### Tuning the in-plane stress of BaTiO3 (P4mm) by biaxial strain in the (100) plane

Goal: an in-plane stress of 4.89 GPa (within 0.70 GPa) for BaTiO3 (P4mm), reached by changing the biaxial strain in the (100) plane. Calculations were done with LAK in VASP. Runs were only possible at -3, -1.5, +1.5 and +3 %.

Starting at +1.5 %, we obtained 2.66 GPa. Because more stretching needs more tensile stress and the last result was too low, the next setting followed directly: +3 %. Its run gave 5.15 GPa. That result met the target of 4.89 GPa, and no further runs were made.